The question for ZnCN2 (I-42d) is at which share of Zn replaced by Mg its mean nearest-neighbour distance reaches 1.4160 Å, within 0.0006 Å. We answer it with HSE06 calculations in VASP. It is worth keeping in mind that the runs are limited to a fixed set of settings, namely 0, 25, 50, 75 and 100 %.

A first calculation at 50 % yields 1.4218 Å. That is too high, and a single run does not show which way to move, so a second run follows at 0 %. It gives 1.4156 Å. This result is close enough to the target of 1.4160 Å, and the search stops after two runs.